## Which of the hafnium-doped crystals that contain gold has the change in volume per atom we want

Which of 8 hafnium-doped crystals that contain gold has a change in volume per atom of 0.55 %, within 0.03 %? To find out, we run PBEsol calculations in the unnamed plane-wave code, one candidate per run. Here is the distance to the site's neighbours for every candidate, taken from earlier calculations:

```
candidate   crystal structure                      defect  mean distance to neighbours (Å)
TiAu2                  I4/mmm  Hf-doped, cell of 27 atoms                             2.83
Ti3Au                   Pm-3n  Hf-doped, cell of 32 atoms                             2.97
ThAu                     Cmcm  Hf-doped, cell of 24 atoms                             2.93
Ti2CuAuSi4              P-4m2  Hf-doped, cell of 32 atoms                             2.81
Au                        fcc  Hf-doped, cell of 27 atoms                             2.87
NbAu2                  P6/mmm  Hf-doped, cell of 27 atoms                             2.98
Ta3Au                   Pm-3n  Hf-doped, cell of 32 atoms                             3.03
Au5Sn                     R32  Hf-doped, cell of 24 atoms                             2.93
```

Earlier results for hafnium-doped crystals that contain gold show that those with a larger distance to the site's neighbours mostly have a smaller change in volume per atom, so we use that to choose. Our first calculation is for Hf-doped Au5Sn, which comes to 0.87 %. The value is too high. A crystal with a larger distance to the site's neighbours is taken next, Hf-doped NbAu2 (2.98 Å), and gives 0.56 %. So the search is over, since this crystal is the one being looked for.